Which biaxial strain in the (110) plane gives Ge2SnPb (P-4m2) a density of 6.341 g/cm³? The tolerance is 0.004 g/cm³. Runs with optB86b-vdW in VASP settle this. Runs are available only at the following settings: -1.5, -1, -0.5 and 0 %.

At 0 % the result is 6.252 g/cm³.

The result up to now is too low. The relevant fact is that stretching a crystal usually lowers its density. This points toward −1 %. At −1 % the value is 6.311 g/cm³.

Drawing a straight line through the last two results gives about −1.51 %. The closest setting available is −1.5 %. It yields 6.342 g/cm³.

This is close enough to the target. No further runs are needed.